To find a crystal with a band gap of 0.24 eV, within 0.04 eV, candidates from a set of 8 crystals that contain tin are calculated one by one. The calculations use PW91 in FLEUR. Before these calculations, all structures were relaxed with a different method, rev-vdW-DF2. Below, the candidates are listed with their mean atomic mass, which did not need to be calculated for the search.

| candidate | structure | mean atomic mass (u) |
|---|---|---|
| Pt2SnSb2Te6 | R3m | 138.00 |
| WSnTe4 | P-6m2 | 135.49 |
| Ge3SnS4 | Pm | 58.10 |
| SnSe | Pnma | 98.84 |
| SnO | Cmc2_1 | 67.35 |
| SnBiSbTe4 | R3m | 137.12 |
| Sn4Se3S | Pmm2 | 92.98 |
| Hg3SnS4 | P4/mmm | 106.09 |

Among crystals that contain tin, earlier results suggest that the band gap mostly falls as the mean atomic mass rises. The search uses this to choose the next candidate.

1. The search begins with Ge3SnS4, which gives 0.98 eV.
2. Too high, so the next choice is Hg3SnS4, whose mean atomic mass is higher (106.09 u). The result is 0.00 eV.
3. By a linear estimate from the last two results, the target corresponds to a mean atomic mass near 94.34 u. The closest remaining candidate is Sn4Se3S (92.98 u), which yields 0.28 eV.

It matches the target of 0.24 eV, so the search ends here.